This section looks for the biaxial strain in the (0001) plane at which WS2 (P6_3/mmc) has a volume per atom of 19.549 Å³. A deviation of 0.070 Å³ is allowed. The calculations use rVV10 in VASP. The set of possible settings is -1.5, 0, +1.5 and +3 %, and no others can be run.

The search begins at -1.5 %. Here the result is 18.192 Å³.

So far the result is too low. Since stretching a crystal usually gives it more volume, the next setting should be +1.5 %. The run with +1.5 % gives 19.060 Å³.

Following a straight line through the last two points, the target lies near +3.2 %. The next run is therefore at +3 %. It gives 19.504 Å³.

The target of 19.549 Å³ is met within the tolerance. The search took three runs.

The next table summarizes the runs. Each row is one run, in the order it was made.

```
strain (%)  volume per atom (Å³)
-1.5                      18.192
1.5                       19.060
3                         19.504
```